# Locating a crystal with a given substitution energy among germanium-doped crystals

We search 8 germanium-doped crystals for a substitution energy of −1.3 eV, with a tolerance of 0.1 eV, calculating one candidate at a time with r2SCAN in VASP 6.6.1. The table below lists the change in volume per atom of every candidate, taken from earlier calculations.

```
candidate    crystal structure                      defect  change in volume (%)
AuSn                 NiAs type  Ge-doped, cell of 32 atoms                  0.46
ThAl2              cubic Laves  Ge-doped, cell of 24 atoms                 −0.28
Si5SnC6                   P31m  Ge-doped, cell of 36 atoms                  0.77
YIr2Si2                 I4/mmm  Ge-doped, cell of 25 atoms                  0.66
Al2In4SbAs5                 Cm  Ge-doped, cell of 24 atoms                  1.22
Zr6AlSn                   Pm-3  Ge-doped, cell of 32 atoms                 −0.49
HfSi2                     Cmcm  Ge-doped, cell of 30 atoms                  0.43
Rh2Bi             antifluorite  Ge-doped, cell of 24 atoms                 −2.58
```

Among germanium-doped crystals, a larger change in volume per atom has mostly gone with a higher substitution energy in earlier results. This helps us decide which candidate to try.

1. For Ge-doped Al2In4SbAs5, the first candidate, the calculated substitution energy is 1.7 eV.
2. To bring the value down, we pick a crystal with a smaller change in volume per atom: Ge-doped Rh2Bi, at −2.58 %. This gives −1.3 eV.

This crystal meets the requirement, so no further candidates need to be checked.